### Tuning the minimum direct gap of B2SbAs (P-4m2) by biaxial strain in the (001) plane

My aim in this section is to find the biaxial strain in the (001) plane at which B2SbAs (P-4m2) attains a minimum direct gap of 1.328 eV, to within 0.020 eV. The calculations were done with G0W0@PBE, using VASP 6.6.1. The atomic positions and cell shapes are those obtained by an earlier relaxation with PBE. The available data are limited to the settings -2, -1, 0, +1 and +2 %.

I started the search at -2 %, where the value comes out as 1.460 eV.

I began at one end of the range of settings, and the result there was too high. All remaining candidates lie on the opposite side, so the second run uses -1 %. It gives 1.421 eV.

A linear estimate from the last two results places the target near +1.4 %. I therefore ran at +1 %, the closest setting available, which gives 1.330 eV.

This lies within the tolerance of the target, so I end the search here, after three runs.